Which of 15 crystals that contain ruthenium has a mean nearest-neighbour distance of 2.55 Å, within 0.03 Å? The mean nearest-neighbour distance is calculated with SevenNet-l3i5 in SevenNet for one candidate at a time. Below, each candidate is listed with its mean atomic mass, which is already known.

| candidate | structure | mean atomic mass (u) |
|---|---|---|
| CoNi2Ru | Cc | 69.3 |
| Sr2HfRuO6 | I4/m | 55.1 |
| Al6NiRh2Ru3 | Immm | 60.8 |
| Fe6Ni3IrRu2 | Cmmm | 75.5 |
| FeRu2Bi | Heusler | 116.7 |
| TiAlPtRu | P4mm | 92.7 |
| KRu2BiO6 | P4/mmm | 54.6 |
| RuSi3O8 | Immm | 26.1 |
| SrCaRu2O6 | P4/mmm | 42.6 |
| Sc2CoRuO6 | C2/m | 34.6 |
| Ni3RuSi3Ge | Pm | 54.3 |
| Sr3CaSc2Ru2O12 | R3 | 39.3 |
| Co2RuMo | P4/mmm | 78.7 |
| Sr2CaRu3O9 | P4/mmm | 44.2 |
| LiIn2Ru | Heusler | 84.4 |

Among crystals that contain ruthenium, a higher mean atomic mass has mostly gone together with a larger mean nearest-neighbour distance in earlier results, and the choice of candidates follows this trend.

TiAlPtRu is taken first, with a result of 2.62 Å. Since the value is too high, LiIn2Ru is chosen next for its lower mean atomic mass of 84.4 u. It yields 2.83 Å. The rule of thumb fails for LiIn2Ru, whose result lies further from the target. Other things besides the mean atomic mass matter, and the search continues. To bring the value down, a crystal with a lower mean atomic mass is needed. Al6NiRh2Ru3, with 60.8 u, gives 2.57 Å. The value matches 2.55 Å within the tolerance, so this is the crystal sought.